Which of 14 crystals of two elements has a mean nearest-neighbour distance of 2.71 Å, within 0.02 Å? We answer this by calculating one candidate at a time with PET-OMat-S in UPET.

Before the search, the mean atomic mass of each candidate is available. The values are these:

| candidate | mean atomic mass (u) |
|---|---|
| NiCu2 (fluorite) | 61.9 |
| PtRu4 (P-3m1) | 119.9 |
| FeNi7 (Cmmm) | 58.3 |
| VTe2 (CdI2 type) | 102.0 |
| Ge9Sn (Imm2) | 77.2 |
| CdCl2 (Pnnm) | 61.1 |
| NiCu (R-3m) | 61.1 |
| SnO (C2/m) | 67.4 |
| Ta3Si5 (P4/mmm) | 85.4 |
| Be2Ru (P6_3/mmc) | 39.7 |
| GeO2 (Fd-3m) | 34.9 |
| GdPd (Cmcm) | 131.8 |
| WSb2 (Pnnm) | 142.5 |
| Al2Os (Immm) | 81.4 |

For crystals of two elements, earlier results indicate that the mean nearest-neighbour distance is mostly larger when the mean atomic mass is higher. The next candidate is chosen with this in mind.

We begin with Ge9Sn. Result: 2.51 Å.

The result is below the target. We therefore choose a candidate with a higher mean atomic mass, namely VTe2 (102.0 u), and obtain 2.71 Å.

This value matches the target of 2.71 Å, so the crystal is the one sought, and we stop here.